The aim of this search is to identify, among 12 crystals of 5 elements, one whose formation energy equals −0.66 eV/atom to within 0.09 eV/atom. Each candidate was calculated individually with VASP at the PBEsol level. Earlier calculations provide the volume per atom for every candidate. These values are collected in the following table.

<table>
<tr><th>candidate</th><th>structure</th><th>volume per atom (Å³)</th></tr>
<tr><td>LaCu2BiSe2O2</td><td>P4mm</td><td>17.2</td></tr>
<tr><td>Zn3Al3AsP2S3</td><td>Cm</td><td>20.2</td></tr>
<tr><td>BaZrNbPbO6</td><td>Pmmm</td><td>13.9</td></tr>
<tr><td>Zr2HfTaNb4W4</td><td>Pmm2</td><td>18.5</td></tr>
<tr><td>Al4In6SbAs8P</td><td>P1</td><td>26.2</td></tr>
<tr><td>ZrHfTi3MoN6</td><td>Cm</td><td>10.2</td></tr>
<tr><td>BaCaAlRuO6</td><td>F-43m</td><td>11.5</td></tr>
<tr><td>Zr2TaNbC2N2</td><td>Pc</td><td>11.5</td></tr>
<tr><td>AlGaIn3As4P</td><td>Cm</td><td>25.3</td></tr>
<tr><td>Ba2Ca2BiSbS</td><td>I4mm</td><td>34.7</td></tr>
<tr><td>Al2In2SbAsP2</td><td>Pm</td><td>25.6</td></tr>
<tr><td>ScAl4Ga2InP8</td><td>Pm</td><td>21.5</td></tr>
</table>

For crystals of 5 elements, earlier calculations indicate that the formation energy is mostly higher where the volume per atom is larger. This relation informed the order in which candidates were examined.

For Al2In2SbAsP2, taken first, the result is −0.23 eV/atom.

The value lies above the target. The next candidate, Zn3Al3AsP2S3, has a smaller volume per atom of 20.2 Å³ and yields −0.68 eV/atom.

Its value matches the target of −0.66 eV/atom within the tolerance, so this is the crystal being looked for.